Using Hartree-Fock in VASP 6.6.1, I calculate the cohesive energy of 9 crystals of three elements one at a time until one gives 3.00 eV/atom within 0.06 eV/atom. The calculations start from structures previously relaxed with r2SCAN. For all candidates, the mean atomic mass is known in advance:

<table>
<tr><th>candidate</th><th>mean atomic mass (u)</th></tr>
<tr><td>SiCN2 (Pmn2_1)</td><td>17.0</td></tr>
<tr><td>BaCaO4 (Cmmm)</td><td>40.2</td></tr>
<tr><td>Ca2CdO3 (P-3m1)</td><td>40.1</td></tr>
<tr><td>Si4GeC5 (P3m1)</td><td>24.5</td></tr>
<tr><td>SnSeS (I2_12_12_1)</td><td>76.6</td></tr>
<tr><td>AlAgO2 (P3m1)</td><td>41.7</td></tr>
<tr><td>Be4Se3O (P-43m)</td><td>36.1</td></tr>
<tr><td>MgCdTe2 (P-3m1)</td><td>98.0</td></tr>
<tr><td>ZnSiO3 (R3c)</td><td>28.3</td></tr>
</table>

Earlier results for crystals of three elements show that those with a higher mean atomic mass mostly have a lower cohesive energy. I used this to choose among the candidates.

For ZnSiO3, the first candidate, I get 3.28 eV/atom.

To bring the value down, I pick Ca2CdO3, with a higher mean atomic mass (40.1 u), and get 2.97 eV/atom.

So this crystal is the one I was looking for, found after two runs.